Here's a search for the pressure at which CsF (rock salt) has a lattice parameter a of 5.659 Å (tolerance 0.010 Å). All runs are PBEsol, done in GPAW. We can only run at 0, 2, 4 and 6 GPa, which means the closest match among those is the best we can report.

The first setting tried is 0 GPa, which gives 5.961 Å. As the value is too high and pressure usually shortens the lattice parameters, the search shifts to 4 GPa. That run gave 5.737 Å.

A straight line through the last two runs hits the target at about 5.4 GPa. The nearest setting available is 6 GPa, which gives 5.662 Å. This one is inside the tolerance, which ends the search.